### Determination of the uniaxial strain along z that gives KMgF3 (cubic perovskite) the required minimum direct gap

Calculations with PBE in the unnamed plane-wave code are carried out at several settings of uniaxial strain along z in order to determine where the minimum direct gap of KMgF3 (cubic perovskite) reaches 7.24 eV, within 0.01 eV. Runs can be carried out at 0, +0.6, +1.2, +1.8, +2.4 and +3 % only.

The first run, at +3 %, gives 7.06 eV. With the first run placed at the limit of the range and its value below the target, the choice of direction is fixed. The workflow proceeds to +1.8 %, for which the result is 7.15 eV. A straight line through the last two runs reaches the target at about +0.60 %. The nearest available setting is +0.6 %, which gives 7.24 eV. This is sufficiently close to 7.24 eV, and the search concludes at this point.